**Tuning the in-plane stress of Si5Sn (I-4m2) by biaxial strain in the (001) plane**

At which biaxial strain in the (001) plane does Si5Sn (I-4m2) reach an in-plane stress of 4.14 GPa, within 0.50 GPa? We answer this with r2SCAN calculations in GPAW. Runs can only be done at -3, -1.5, +1.5 and +3 %.

A first run at −3 % returns −5.16 GPa. The value so far is too low. Since more stretching needs more tensile stress, the next run uses +1.5 %, which gives 2.22 GPa. The linear estimate from the last two runs is about +2.7 %. At +3 %, the nearest setting available, the result is 4.22 GPa. The target of 4.14 GPa is thus met within the tolerance after three runs.